Which pressure brings the lattice parameter a of MgZn2O3 (P6_3mc) to 3.2490 Å, within 0.0040 Å, was established by successive PET-OMat-S calculations with UPET. Calculations are available only at 0, 3, 6 and 12 GPa, so the search is confined to these settings.

The first calculation, at 0 GPa, gives 3.2973 Å. Because pressure usually shortens the lattice parameters, a result that is too high points to the side of the range where 3 GPa lies, and the run at that setting gave 3.2722 Å.

From the last two runs, a linear estimate puts the target at roughly 5.8 GPa. The closest setting that can be used is 6 GPa, where the value is 3.2512 Å. This lies within the tolerance, and the search ended there.